Runs with TPSS in VASP 6.6.1 are used to pin down the strain along [0001] under uniaxial stress at which the mean nearest-neighbour distance of Al3AsP2 (P3m1) equals 2.3987 Å, to within 0.0008 Å. For reference, the available settings are -1, -0.5, 0, +0.5 and +1 %, and no others.

Starting at +1 %, the result is 2.4061 Å.

Current result too high. Physically, stretching a crystal usually moves its atoms apart. That points towards +0.5 %, which returns 2.4034 Å.

The last two runs, joined by a straight line, point to roughly -0.37 %. Running at -0.5 %, the nearest available, gives 2.3942 Å.

A straight line through the last two runs reaches the target at about -0.01 %. The nearest setting available is 0 %, which gives 2.3990 Å.

That is within the tolerance of the target, so the search stops here after four runs.